The question was at which pressure the minimum direct gap of Ge3PbTe4 (R3m) reaches 0.91 eV, within 0.02 eV. It was answered by calculations with HSE06 in VASP 6.6.1. The settings at which runs are possible are limited to 0, 1, 2 and 3 GPa.

First, a run at 0 GPa was made, giving 1.06 eV.

Since the first run already used an extreme setting and its value came out too high, the search could only continue in one direction. The next run was made at 2 GPa, which gave 0.79 eV.

By a linear estimate through the last two runs, about 1.1 GPa would be needed. At 1 GPa, the nearest setting available, 0.92 eV was obtained.

With this result the target of 0.91 eV is reached within the tolerance, and the search was ended after three runs.